# Which of the crystals that contain rubidium has the wanted maximum zone-centre phonon frequency without LO shift

The question is which of 11 crystals that contain rubidium has a maximum zone-centre phonon frequency without LO shift of 86.68 cm⁻¹, within 20.00 cm⁻¹. I calculate the maximum zone-centre phonon frequency without LO shift with PBEsol in VASP 6.6.1, one candidate at a time. We already have the volume per atom for every candidate from earlier calculations. They are:

| candidate | structure | volume per atom (Å³) |
|---|---|---|
| RbCdBr3 | P6_3mc | 32.7 |
| RbAg2PS4 | I-42m | 22.4 |
| RbI | CsCl type | 41.3 |
| RbI | rock salt | 48.6 |
| Rb3I2Br | P4/mmm | 38.9 |
| Rb2MgZnF6 | P4/mmm | 13.6 |
| RbMg4As2P | P4/mmm | 24.9 |
| RbKO | P4/nmm | 23.5 |
| RbKS3 | Cmc2_1 | 27.5 |
| RbTlO | P4/nmm | 30.9 |
| CsRbPtI6 | F-43m | 39.2 |

I let earlier results for crystals that contain rubidium guide the choice. In those, the maximum zone-centre phonon frequency without LO shift is mostly lower where the volume per atom is larger.

For RbMg4As2P, the first candidate, the maximum zone-centre phonon frequency without LO shift comes out at 319.28 cm⁻¹.

Since the result lies above the target, I pick Rb3I2Br, whose volume per atom is larger at 38.9 Å³. It gives 99.21 cm⁻¹.

This meets the target 86.68 cm⁻¹ within the tolerance, and the search ends with this crystal.